# Debye temperature screening across crystals of space group P3m1 that contain carbon

Target: a Debye temperature of 675.57 K, within 8.00 K, among 12 crystals of space group P3m1 that contain carbon. Each candidate is calculated separately with r2SCAN in the unnamed plane-wave code.

The mean atomic mass of each candidate is already known:

```json
[
  {"candidate": "HfAl2W3C2", "mean atomic mass (u)": 101},
  {"candidate": "WMoC", "mean atomic mass (u)": 97},
  {"candidate": "Ti3Al2WC2", "mean atomic mass (u)": 51},
  {"candidate": "ZrAl2W3C2", "mean atomic mass (u)": 90},
  {"candidate": "Hf2WCN2", "mean atomic mass (u)": 97},
  {"candidate": "Ti2NbCN2", "mean atomic mass (u)": 38},
  {"candidate": "SiSnC2", "mean atomic mass (u)": 43},
  {"candidate": "TaVC", "mean atomic mass (u)": 81},
  {"candidate": "TiAl2W3C2", "mean atomic mass (u)": 85},
  {"candidate": "NbVC", "mean atomic mass (u)": 52},
  {"candidate": "TiAl2Mo3C2", "mean atomic mass (u)": 52},
  {"candidate": "ZrHf2CN2", "mean atomic mass (u)": 81}
]
```

Among crystals of space group P3m1 that contain carbon, a higher mean atomic mass mostly goes with a lower Debye temperature, according to earlier results. The choice of the next candidate follows this trend. First, NbVC is calculated, giving 540.61 K. The result is too low. Ti2NbCN2, with a lower mean atomic mass of 38 u, follows and gives 849.01 K. Linear estimate from the last two points: target at a mean atomic mass of about 46 u. Closest remaining candidate: SiSnC2, at 43 u. Result: 670.52 K. This crystal satisfies the tolerance for the target value 675.57 K, which ends the search after three runs.